A series of PBEsol calculations in VASP was undertaken to establish the strain along [111] under uniaxial stress at which the transverse strain of Ga3AlN4 (P-43m) lies within 0.02 % of -0.09 %. The runs are restricted to -1, -0.5, +0.5 and +1 %, and no other settings are available.

The initial run was made at -1 % and produced 0.18 %. It is established that a crystal that is stretched in one direction usually shrinks across it. Given that the value so far is too high, the next setting to examine is -0.5 %, and its result is 0.09 %. A straight line through the last two runs reaches the target at about +0.50 %. The nearest available setting is +0.5 %, which gave -0.09 %. The search is therefore complete, having required three runs in total.

For reference, all runs reported so far are summarised in the table below, in order of execution.

```
strain (%)	transverse strain (%)
-1	0.18
-0.5	0.09
0.5	-0.09
```